We search among 11 crystals of space group P2 for one whose maximum zone-centre phonon frequency without LO shift equals 351.3 cm⁻¹ to within 10.0 cm⁻¹. Each candidate is calculated in turn, using MACE-MPA-0 in MACE.

The table below lists, for each candidate, the mean nearest-neighbour distance obtained in earlier calculations.

| candidate | mean nearest-neighbour distance (Å) |
|---|---|
| HfTi2SnO8 | 1.966 |
| Hf3SiGe2O12 | 1.774 |
| AlSiGeO6 | 1.672 |
| HfTa2NiO8 | 1.969 |
| MgZrTa2O8 | 1.970 |
| LaTa2AlO8 | 1.954 |
| NbSiO4 | 1.706 |
| MgTiTa2O8 | 1.934 |
| ZrHfMoSi6 | 2.585 |
| HfTi2NbO8 | 1.983 |
| MgHfTa2O8 | 1.967 |

In earlier results for crystals of space group P2, a larger mean nearest-neighbour distance has mostly been accompanied by a lower maximum zone-centre phonon frequency without LO shift. We use this trend to decide which of the candidates to examine.

We start with Hf3SiGe2O12, for which the calculation gives 961.5 cm⁻¹. Being above the target, the result points toward a larger mean nearest-neighbour distance, so we calculate ZrHfMoSi6 (2.585 Å) and find 352.0 cm⁻¹. Because this result meets the target of 351.3 cm⁻¹ within the tolerance, this crystal is the one the search was after.